Which biaxial strain in the (001) plane gives NbW2Mo2 (Cm) a density of 12.973 g/cm³, within 0.030 g/cm³? This is determined with PET-MAD-S 1.6 in UPET. Runs are possible only at the following settings: 0, +1.2, +2.4 and +3.6 %.

The first run, at 0 %, gives 13.349 g/cm³. So far the result is too high, and because stretching a crystal usually lowers its density, the search moves to +1.2 %: 13.155 g/cm³. The last two runs, joined by a straight line, put the target at about +2.3 %. The run at +2.4 %, nearest available, gives 12.954 g/cm³. This meets the target within the tolerance. The search ends after three runs.

For reference, the complete sequence of runs is tabulated below.

```
strain (%)	density (g/cm³)
0	13.349
1.2	13.155
2.4	12.954
```